The aim is to find the strain along [0001] under uniaxial stress at which CoPtO2 (R-3m) has a volume per atom of 10.145 Å³ to within 0.008 Å³, using PBEsol in VASP. The settings open to us are limited to -1.5, 0, +1.5 and +3 %.

A first calculation at 0 % yields 10.088 Å³. Stretching a crystal usually gives it more volume, as is well established. With the value too low, the search moves to +3 % and obtains 10.206 Å³.

Drawing a straight line through the last two results suggests about +1.4 %. The nearest setting we can use is +1.5 %, giving 10.145 Å³. That falls within the tolerance, which ends the search after three runs.